# Finding the biaxial strain in the (001) plane that gives Mg2ZnO3 (Immm) the wanted volume per atom

The task here is to find the biaxial strain in the (001) plane at which Mg2ZnO3 (Immm) has a volume per atom of 10.12 Å³, allowing 0.03 Å³ either way. The calculations use PBEsol in VASP 6.6.1. The settings at which I am able to carry out runs are 0, +1.5, +3 and +4.5 %.

At 0 % the calculation gives 9.47 Å³.

My result is too low at this point. Since stretching a crystal usually gives it more volume, the next setting should be +3 %. It gives 9.89 Å³.

A straight line through the last two runs reaches the target at about +4.6 %. The nearest setting available is +4.5 %, which gives 10.12 Å³.

This is within the tolerance, so the search ends here.

Here, in the order in which I made them, are all the runs discussed so far.

| strain (%) | volume per atom (Å³) |
|---|---|
| 0 | 9.47 |
| 3 | 9.89 |
| 4.5 | 10.12 |